## Search over biaxial strain in the (0001) plane for a target in-plane stress of Cd4Te3Se (P3m1)

The biaxial strain in the (0001) plane is sought at which the in-plane stress of Cd4Te3Se (P3m1) comes to -1.43 GPa, to within 0.10 GPa. Runs use PBE with CP2K. The answer is limited to the computed settings, which are -2, -1, +1 and +2 %.

The search begins at +2 % with a result of 1.24 GPa. So far the value is too high. It is known that more stretching needs more tensile stress. Accordingly +1 % is tried next and yields 0.64 GPa.

The last two results, joined by a straight line, point to about -2.4 %. At -2 %, the nearest setting, the result is -1.38 GPa. With this run the target of -1.43 GPa is reached within the tolerance, after three runs in all.